Looking for the biaxial strain in the (001) plane that gives Ba2NbFeO6 (P4/mmm) a mean nearest-neighbour distance of 2.187 Å (within 0.003 Å). Using PBE in VASP 6.6.1. The available settings are -3, -1.5, 0, +1.5 and +3 %. Nothing in between can be run.

First run at 0 %: 2.163 Å.

The result is too low. From physics, stretching a crystal usually moves its atoms apart. So the search goes to +3 %. It gives 2.188 Å.

The result is within the tolerance. The search is finished after two runs.